## Finding a target band gap in crystals of space group I-4

Goal: among 11 crystals of space group I-4, find one whose band gap is 1.748 eV within 0.200 eV. Calculations use HSEsol in VASP, one crystal at a time. Geometries were taken from an earlier relaxation with PBEsol.

The mean atomic mass of each candidate is already known:

| candidate | mean atomic mass (u) |
|---|---|
| Cd4SiSnO8 | 52 |
| GaInCu2S4 | 55 |
| ZrHfTiGeO8 | 43 |
| GaCuI4 | 107 |
| Tl2CdTe4 | 147 |
| Cu2SnPbTe4 | 120 |
| VBO4 | 21 |
| Ga2CdTe4 | 109 |
| MgCu2SnS4 | 50 |
| Al2CdS4 | 42 |
| In2CdTe4 | 122 |

We use a trend from earlier results for crystals of space group I-4: where the mean atomic mass is higher, the band gap is mostly smaller. For GaCuI4, the first candidate, the band gap is 2.757 eV. This is too high, so we pick a crystal with a higher mean atomic mass: In2CdTe4, at 122 u. It gives 1.450 eV. Fitting a straight line to the last two results points to about 119 u in mean atomic mass. Among those left, Cu2SnPbTe4 is nearest with 120 u. Its result is 0.000 eV. Against the rule of thumb, Cu2SnPbTe4 moves away from the target. The mean atomic mass is not all that matters. Since the result is too low, the next candidate has a lower mean atomic mass: Ga2CdTe4, at 109 u, giving 1.823 eV. This is the crystal we wanted. We stop here.